The question is at which biaxial strain in the (001) plane the volume per atom of SiGeO4 (Cmmm) reaches 8.76 Å³, within 0.02 Å³. I answer it with PBE calculations in Quantum ESPRESSO. I can run the calculations only at the following settings: -0.8, 0, +0.8 and +1.6 %.

At 0 %, the first calculation yields 8.88 Å³.

So far the value is too high. It is known that stretching a crystal usually gives it more volume. I therefore choose -0.8 % as the next setting and obtain 8.77 Å³. With this the target is met, and I close the search after two runs.